## Biaxial strain in the (11-20) plane needed to reach a target density for NbCu3Se3S (R3m)

For NbCu3Se3S (R3m), runs with r2SCAN in the unnamed code search for the biaxial strain in the (11-20) plane that brings the density to 5.251 g/cm³, within 0.010 g/cm³. Runs are possible only at -1, 0, +1 and +2 %.

At 0 %, the first run gives 5.176 g/cm³.

Next is -1 %, chosen because stretching a crystal usually lowers its density and the value so far is too low. It gives 5.247 g/cm³. This falls within the tolerance, so the search for 5.251 g/cm³ ends with two runs.